The task is to find the strain along [001] under uniaxial stress at which ZnF2 (rutile) has a volume per atom of 12.274 Å³, to within 0.006 Å³. I use PBE in VASP 6.6.1 for the runs. Calculations can be run at -3, -1.5, 0, +1.5 and +3 %, but not at values in between or beyond these.

At +3 %, the first calculation yields 12.303 Å³.

The value so far is too high. Since stretching a crystal usually gives it more volume, I moved to +1.5 %, which gave 12.273 Å³. That is within the tolerance, so the search stops here.